## A search through crystals of space group R-3m for a wanted band gap

In this section I try to find which of 10 crystals of space group R-3m has a band gap of 0.605 eV to within 0.100 eV, calculating the band gap of one candidate after another with HSE06 in VASP 6.6.1. The crystal structures used here had already been relaxed with r2SCAN+rVV10 before these calculations were carried out. Each candidate is listed below together with its mean atomic mass, which was known in advance.

\begin{tabular}{lr}
\hline
candidate & mean atomic mass (u) \\
\hline
GeSb2Te4 & 118.1 \\
Pb4As2Te2S5 & 107.2 \\
AlS & 29.5 \\
InS & 73.4 \\
GeBi2Te4 & 143.0 \\
BS & 21.4 \\
Pb4Sb2Te2S5 & 114.4 \\
GaS & 50.9 \\
NiCl2 & 43.2 \\
Pb4P2Te2S5 & 100.5 \\
\hline
\end{tabular}

Previous results for crystals of space group R-3m reveal a tendency for a higher mean atomic mass to accompany a smaller band gap, and the candidates were chosen with this in mind.

The first calculation was done for NiCl2, and the result is 4.032 eV. Since the result is too high, I chose a crystal with a higher mean atomic mass next, namely GeSb2Te4 (118.1 u), and it gives 0.000 eV. A linear estimate from the last two results places the target near a mean atomic mass of 106.9 u. Among the candidates left, Pb4As2Te2S5 is closest at 107.2 u, and its result is 0.579 eV. This is close enough to the target of 0.605 eV, so this crystal is the one that was sought, found after three runs.